The density of CaZrI2O2 (P4mm) as a function of pressure: locating a target value

We want to find the pressure at which CaZrI2O2 (P4mm) has a density of 5.33 g/cm³, to within 0.01 g/cm³. The calculations are done with PBE+D3(BJ) in VASP. Each run must use one of the settings 0, 0.5, 1 and 2 GPa. Other settings are not available.

At 1 GPa, the first calculation gives 5.41 g/cm³. Known from physics: pressure raises the density. With the current value too high, the search moves to 0.5 GPa and obtains 5.33 g/cm³. That meets the target of 5.33 g/cm³: at 0.5 GPa the result is 5.33 g/cm³. The search took two runs.